The aim is the thickness of a film with (110) faces at which InSb (zinc blende) has an ionisation energy of 5.009 eV, within 0.020 eV. Runs with HSEsol in VASP are used to find it. The crystal structures were relaxed beforehand with PBE. Runs are available only at 4.7, 9.4, 14.1 and 18.8 Å.

The search starts at 18.8 Å, which gives 4.944 eV.

The starting setting lay at the limit of the range, and its value was below the target. All remaining candidates lay on one side of it. 14.1 Å was tried next and gave 4.966 eV.

The change was in the right direction but too small. Going further, to 9.4 Å, gives 5.016 eV.

This is within the tolerance. The search ends after three runs.

Below, each run appears in the order in which it was made.

```
thickness (Å)  ionisation energy (eV)
18.8                            4.944
14.1                            4.966
9.4                             5.016
```